Which crystal, of 14 crystals of space group I4mm, reaches a formation energy of -1.519 eV/atom, within 0.100 eV/atom? Candidates are calculated singly with PBE in VASP. Known mean atomic mass of the candidates:

| candidate | mean atomic mass (u) |
|---|---|
| BaTi2PbO6 | 53.63 |
| FeNiPt | 103.21 |
| CoNiMo | 71.19 |
| GaIn4As4N | 84.27 |
| HfWSe5 | 108.17 |
| TiCuPbO4 | 54.66 |
| BaSr3Cl4F4 | 51.50 |
| TaSiGe | 93.89 |
| In4Tl4IBr4Cl3 | 114.35 |
| WGeO5 | 48.07 |
| DyCo2GeSn | 94.34 |
| InBiTeO2 | 96.68 |
| HfMoO5 | 50.63 |
| Hg5Te2SeS2 | 140.12 |

The choice is guided by earlier results for crystals of space group I4mm: where the mean atomic mass is higher, the formation energy is mostly higher as well.

For FeNiPt, the first candidate, the formation energy comes out as -0.107 eV/atom. Above the target. CoNiMo has a lower mean atomic mass, 71.19 u, and gives 0.060 eV/atom. CoNiMo breaks the rule of thumb by moving away from the target. The mean atomic mass is not the only factor. The search continues from here. Since the value is too high, HfMoO5 is tried next for its lower mean atomic mass of 50.63 u. It gives -2.509 eV/atom. Linear estimate: a mean atomic mass of about 58.55 u. Nearest remaining candidate: TiCuPbO4, at 54.66 u. Result: -1.510 eV/atom. A match. Search finished after four runs.